Among 9 crystals of space group I-42d, which one has a band gap of 0.17 eV to within 0.04 eV? I find out by calculating candidates one by one with PBE, in VASP. The structures used here had been relaxed beforehand with PBEsol, not with the method of the calculations themselves. The mean atomic mass of each candidate is already known and is listed below.

```
candidate  mean atomic mass (u)
GaAgSe2                   83.88
ScCuSe2                   66.61
ZnCdTe2                  108.25
GeS2                      45.58
InCuTe2                  108.39
GaAgTe2                  108.20
CdGeP2                    61.75
GeSnN2                    54.84
ZnGeP2                    49.99
```

In earlier results for crystals of space group I-42d, crystals with a higher mean atomic mass mostly had a smaller band gap. I rely on this when picking the next candidate. For ZnGeP2, the first candidate, the result is 1.17 eV. Since the result lies above the target, I choose a candidate with a higher mean atomic mass. It is GaAgSe2 (83.88 u), and the result is 0.29 eV. Too high. I therefore pick GaAgTe2, whose mean atomic mass is higher at 108.20 u, and obtain 0.34 eV. With GaAgTe2 the value moved the wrong way, which shows that mean atomic mass is not the only factor. I carry on. To bring the value down I take InCuTe2, whose mean atomic mass of 108.39 u is higher. It yields 0.15 eV. This is the crystal I was looking for.